Worked example: choosing from crystals of space group I4/mmm that contain platinum by Debye temperature

Worked exercise: from a list of 10 crystals of space group I4/mmm that contain platinum, identify one with a Debye temperature of 275.75 K, give or take 4.00 K. The calculations use EAM in LAMMPS 22 Jul 2025 and are done one by one. Earlier calculations have provided the mean nearest-neighbour distance for every candidate. These are collected in the following table.

| candidate | mean nearest-neighbour distance (Å) |
|---|---|
| Fe2CoPt | 2.5619 |
| Au3Pt5 | 2.8642 |
| FeNi4Pt3 | 2.5522 |
| Co2Ni5Pt | 2.5105 |
| Fe12PdPt3 | 2.5654 |
| Ni2PdPt | 2.5985 |
| CuPt8 | 2.7070 |
| Fe2PdPt5 | 2.6949 |
| Fe2NiPt | 2.5469 |
| Au8Pt | 2.8490 |

For crystals of space group I4/mmm that contain platinum, earlier results indicate that the Debye temperature is mostly lower where the mean nearest-neighbour distance is larger. We let this steer the search. For the first candidate, Fe2CoPt, we obtain a Debye temperature of 270.39 K. Since the value is too low, we choose FeNi4Pt3, with a smaller mean nearest-neighbour distance of 2.5522 Å, and obtain 277.02 K. That matches the target of 275.75 K, so this crystal is the one sought.